# Finding the biaxial strain in the (0001) plane that gives AlAgS2 (P6_3/mmc) a chosen electronic permittivity

Here we search for the biaxial strain in the (0001) plane that gives AlAgS2 (P6_3/mmc) an electronic permittivity of 6.968, to within 0.020. The calculations are done with LDA, using VASP. These calculations did not relax the structures themselves. The structures had already been relaxed with r2SCAN. We cannot choose any setting we like here. The only ones we can run are 0, +1, +2 and +3 %.

The first run, at 0 %, gives 7.322. A value that is too high at an extreme setting narrows the search a good deal: only the settings on one side are left. Following this, we move on to +1 %. The calculation gives 7.186. A straight line through the last two runs reaches the target at about +2.6 %. The nearest setting available is +3 %, and it gives 6.955. We have reached 6.968 within the tolerance, and the search ends here.